**Finding a crystal with a set band gap among crystals of space group P31m**

Target: a band gap of 3.477 eV, within 0.100 eV. Candidates: 17 crystals of space group P31m. Each is calculated in turn with PBEsol in the unnamed code.

The candidates and their known mean atomic masses are as follows.

| candidate | mean atomic mass (u) |
|---|---|
| MgCd3Cu2O6 | 49 |
| In6As5N | 90 |
| Pb6Te3SeS2 | 147 |
| Hf5NbC3 | 113 |
| Al2GaAg3S6 | 53 |
| Al5InSb6 | 82 |
| Cu6I3BrF2 | 73 |
| Sc3Al3Ga5BN12 | 31 |
| Al3In3SbAs3P2 | 69 |
| GaIn5P6 | 69 |
| Si6GeC5 | 25 |
| B6AsN5 | 17 |
| Al3Ga2InP6 | 43 |
| Al5InAs6 | 58 |
| Al5InN6 | 28 |
| Na6S5O | 26 |
| NbV5C3 | 43 |

Guide for the search: earlier results for crystals of space group P31m. In these, the band gap is mostly smaller where the mean atomic mass is higher.

1. First, Sc3Al3Ga5BN12 is tried. Its band gap is 2.296 eV.
2. Since the value is too low, B6AsN5 follows. Its mean atomic mass of 17 u is lower. The calculation gives 3.450 eV.

This is the crystal looked for. The search concludes.